The question here is at which strain along [100] under uniaxial stress the density of BiSI (Pnma) reaches 6.695 g/cm³, within 0.006 g/cm³. I answered it with r2SCAN+rVV10 calculations in VASP. I should say that runs are possible at -4.5, -3, -1.5 and 0 % and at nothing in between.

Starting at 0 %, the result was 6.566 g/cm³. Up to now the value is too low. It is known that stretching a crystal usually lowers its density. Following that, the search moves on to −3 %, where the result is 6.667 g/cm³. A linear estimate from the last two runs gives about −3.8 %. The next run was therefore at −4.5 %, the nearest available setting, with a result of 6.694 g/cm³. This result is close enough to 6.695 g/cm³, so no further runs are needed. The search took three runs in total.